The in-plane stress of Ga2InN3 (P3m1) should come to -6.979 GPa, within 0.700 GPa. The question is which biaxial strain in the (0001) plane achieves this. Runs with PBEsol in VASP are used to find out. Only -2, -1, +1 and +2 % can be used. Other settings are not available for runs.

At +1 %, the first calculation gives 3.227 GPa. The value so far is too high. It is known that more stretching needs more tensile stress. The next setting is therefore -1 %. It gives -3.446 GPa. The last two runs suggest, on a straight line, a setting of about -2.1 %. The nearest available one is -2 %. At -2 %, the value is -7.149 GPa. The result meets the target of -6.979 GPa within the tolerance. The search stops after three runs.